Which of 12 crystals of three elements has a band gap of 1.08 eV, within 0.10 eV? The band gap is calculated for one candidate at a time, with r2SCAN in GPAW 26.7.0. Each crystal structure was first relaxed with PBEsol, then used in these calculations. For every candidate, the mean atomic mass is known in advance:

| candidate | structure | mean atomic mass (u) |
|---|---|---|
| BaMnO3 | P6_3/mmc | 48.1 |
| SiGeO4 | Pmn2_1 | 27.5 |
| BPSe4 | I-4 | 59.6 |
| ZrGeO4 | P-4m2 | 38.0 |
| Si6GeSn | Pm | 45.0 |
| TaNbMo2 | Cmm2 | 116.4 |
| HfTiSi4 | F222 | 56.4 |
| NbCu3Te4 | P-43m | 99.2 |
| RbLuF4 | R-3m | 56.1 |
| Mg3PbSe4 | Pm-3m | 74.5 |
| VInO4 | I4_1/a | 38.3 |
| ZrCo2Si2 | I4/mmm | 53.1 |

Among crystals of three elements, a higher mean atomic mass mostly goes with a smaller band gap. Earlier results show this. We use it to pick the next candidate. For VInO4, the first candidate, the calculation gives 2.04 eV. Too high. We move to a higher mean atomic mass and pick BaMnO3 (48.1 u). The result is 1.09 eV. That is close enough to 1.08 eV. The search ends after two runs.